### Matching a target band gap within a set of crystals of space group F-43m

Using Quantum ESPRESSO 7.5 with PBEsol, we go through 9 crystals of space group F-43m, one at a time, to find a band gap of 4.848 eV within 0.200 eV. The geometries used here come from an earlier relaxation with PBE.

For every candidate, the mean atomic mass is already known and listed here.

```
candidate,mean atomic mass (u)
TiSiO4,23
ZrSiO4,31
HfSnO4,60
SrTiNbSnO6,44
HfSiO4,45
CaGa5,65
TaAlAgRu,104
CsKAgSbCl6,61
Mn2FeCo,56
```

Earlier results for crystals of space group F-43m show that those with a higher mean atomic mass mostly have a smaller band gap. We use this to guide the choice. The search begins with HfSnO4, which gives 3.697 eV. We need to go up, so we try a lower mean atomic mass: HfSiO4 at 45 u, which gives 4.852 eV. That lies close enough to 4.848 eV, so this is the crystal the search was meant to find.